### Searching crystals that contain aluminium for a chosen bulk modulus

The goal is a bulk modulus of 128 GPa, with a tolerance of 4 GPa, among 12 crystals that contain aluminium. We work through them one by one with PET-OMat-S calculations in UPET. From earlier calculations, we already know the formation energy of each candidate:

| candidate | structure | formation energy (eV/atom) |
|---|---|---|
| Al4Ni3Ag | P4/mmm | -0.504 |
| AlNi2As | Pmn2_1 | -0.396 |
| YZr2Al3Ni3 | Cm | -0.632 |
| YScAlN3 | Cm | -1.503 |
| Al8Ge5B | R-3m | 0.195 |
| YSc4AlN6 | Cm | -1.731 |
| YAlIn2N4 | C2/m | -0.501 |
| SrAl3Ga | Cmmm | -0.300 |
| Al3FeNi4 | Cmmm | -0.491 |
| Al2CoCu | R3m | -0.026 |
| Al5In3Bi2Sb4P2 | Cm | -0.093 |
| Al2CoCu | Pmc2_1 | -0.315 |

So for crystals that contain aluminium, the earlier results suggest a rule: when the formation energy is higher, the bulk modulus is mostly lower. We use that to pick candidates. We start with YAlIn2N4, and its bulk modulus comes out at 160 GPa. The result is above the target, so we pick a crystal with a higher formation energy, namely Al5In3Bi2Sb4P2 at -0.093 eV/atom, and get 45 GPa. A linear estimate from the last two results points to a formation energy of roughly -0.387 eV/atom. So we take AlNi2As, whose formation energy is -0.396 eV/atom, and get 129 GPa. This result falls within the tolerance, which makes this crystal the one being looked for.